## Determination of the biaxial strain in the (11-20) plane at which BP (wurtzite) attains a given band gap

At what biaxial strain in the (11-20) plane does the band gap of BP (wurtzite) come to 2.22 eV? A result within 0.02 eV is accepted, and each run is made with GFN1-xTB in tblite. Only a limited set of settings is available for the calculations, namely 0, +0.75, +1.5 and +2.25 %.

A first run is made at 0 %, and a value of 2.57 eV is obtained. At the first setting, which lies at one end of those available, the value is too high. It follows that the next candidate is +0.75 %. This run gives 2.48 eV. The linear estimate from the last two runs is about +2.92 %. Since +2.25 % is the nearest available setting, it is chosen, and it gives 2.22 eV. This is within the tolerance, and the search is ended.